# On the share of N replaced by C required for a given density of states near the Fermi level of HfN (rock salt)

This section seeks the share of N replaced by C that brings the density of states near the Fermi level of HfN (rock salt) to 0.22 states/eV per atom within 0.01 states/eV per atom, using a series of PBE calculations in Quantum ESPRESSO 7.5. The set of settings at which calculations were possible is limited to 0, 25, 50, 75 and 100 %.

The search begins at 0 %, where the value obtained is 0.31 states/eV per atom.

A value that is too high at an extreme setting leaves only one direction open. Accordingly, 25 % was examined next, and it gave 0.26 states/eV per atom.

Drawing a straight line through the two most recent results suggests about 45 %. The run is therefore made at 50 %, the nearest available setting, and yields 0.22 states/eV per atom.

This value meets the target of 0.22 states/eV per atom within the tolerance, so no further runs are required.